At which biaxial strain in the (001) plane does Cs2IBrO6 (Cm) reach a band gap of 2.45 eV, within 0.01 eV? I worked this out with revPBE+D3(BJ) calculations in SIESTA. Only -3, -2, -1 and 0 % are available as settings for these runs.

First I tried 0 % and got 2.70 eV. After the first result came back too high at an end of the range, the search could only go one way. −1 % was next in line and returned 2.63 eV. From a linear estimate through the last two runs, the target should be at about −3.6 %. At −3 %, the nearest available setting, the result was 2.45 eV. This lands close enough to the target of 2.45 eV, and the search ended after three runs.